Which of 11 crystals that contain zinc has an isotopically pure lattice thermal conductivity at 300 K of 12 W/(m K), within 1 W/(m K)? To find out, the isotopically pure lattice thermal conductivity at 300 K was calculated for one candidate after another with r2SCAN in the unnamed code.

The following table lists the known mean atomic mass of each candidate.

```
candidate	structure	mean atomic mass (u)
Zn3CdS4	P-43m	55
ZnCu2PbS4	I-4	66
Zn3Te2Se	Imm2	88
Zn2CdS3	Imm2	57
Zn5Se4S	R3m	67
Zn2SO	Pmc2_1	45
Zn6Te3Se2S	P3m1	80
ZnS	wurtzite	49
Zn3TeSeS	Imm2	72
Zn4S3O	P6_3mc	47
ZnCd3S4	P3m1	66
```

The choice of candidates was guided by earlier results for crystals that contain zinc, in which a higher mean atomic mass is mostly accompanied by a lower isotopically pure lattice thermal conductivity at 300 K. I began with ZnS, which gives 42 W/(m K). Since the result is too high, I moved to Zn3Te2Se, whose mean atomic mass is higher at 88 u, and this gives 12 W/(m K). This is within the tolerance, so this crystal is the one that was being looked for.